## Searching films with (11-20) faces for a wanted electron affinity

We search 16 films with (11-20) faces for an electron affinity of 3.426 eV, within 0.080 eV, using r2SCAN calculations in GPAW, one candidate after another.

For each candidate, the band gap was obtained in earlier calculations. The values are collected here.

| candidate | crystal structure | film | band gap (eV) |
|---|---|---|---|
| Zn2TeS(11-20) | R3m | 4.0 Å | 3.149 |
| LiCuS(11-20) | P6_3/mmc | 3.9 Å | 2.730 |
| GaAs(11-20) | wurtzite | 10.2 Å | 1.602 |
| Zn3SeS2(11-20) | P3m1 | 3.9 Å | 3.208 |
| ZnCdSe2(11-20) | R3m | 6.2 Å | 2.074 |
| ZnHgTeSe(11-20) | P3m1 | 8.6 Å | 1.466 |
| Si3C(11-20) | P3m1 | 8.4 Å | 0.305 |
| NaBeAs(11-20) | P6_3/mmc | 3.8 Å | 2.072 |
| NaInSe2(11-20) | R-3m | 9.9 Å | 1.448 |
| Ge2SnTe2Se(11-20) | P3m1 | 8.4 Å | 0.934 |
| Cd2TeSe(11-20) | P3m1 | 4.4 Å | 2.564 |
| Al2SbP(11-20) | R3m | 8.3 Å | 1.252 |
| CdHgSeS(11-20) | R3m | 6.4 Å | 1.447 |
| AlAs(11-20) | wurtzite | 14.0 Å | 1.829 |
| Ga2AsP(11-20) | R3m | 8.0 Å | 1.439 |
| SnPbTeSe(11-20) | R3m | 6.6 Å | 0.644 |

To pick the next candidate, we use a trend seen in earlier results for films with (11-20) faces: a larger band gap mostly comes with a smaller electron affinity.

We start with ZnCdSe2(11-20). Its electron affinity comes out as 3.837 eV.

Since the result is too high, we pick a crystal with a larger band gap, namely Cd2TeSe(11-20) (2.564 eV), and get 3.398 eV.

Since the result lies within the tolerance, the search is over and this crystal is the one sought.